At which share of B replaced by Al does B6O (R-3m) reach a volume per atom of 8.9 Å³, within 0.5 Å³? This is answered with PBEsol calculations in VASP 6.6.1. Only the settings 0, 16.7, 66.7, 83.3 and 100 % are available for calculation.

Run 1 is at 66.7 % and gives 15.1 Å³. The value is too high. The direction is not yet known, so a further run is made at 83.3 %. It yields 17.8 Å³. A straight line through the last two runs reaches the target at about 29 %. The nearest available setting is 16.7 %, which gives 8.6 Å³. The target is met within the tolerance. The search ends with this run.